### Search over strain along [001] under uniaxial stress for a specified mean nearest-neighbour distance of MnGe4Te3Se2 (I4mm)

The aim is to establish, by SevenNet-l3i5 calculations in SevenNet 0.13.0, the strain along [001] under uniaxial stress at which the mean nearest-neighbour distance of MnGe4Te3Se2 (I4mm) equals 2.774 Å to within 0.001 Å. The settings that can be calculated are -1, 0, +1 and +2 %. Values in between cannot be run.

The initial run was made at 0 % and gave 2.779 Å. The value is above the target. With only one point the direction is unknown, so we tried -1 %, which gives 2.785 Å. On a linear estimate the target lies at roughly +0.8 %, so the next run was at +1 %. It gives 2.774 Å. The value falls within tolerance, which concludes the search after three runs.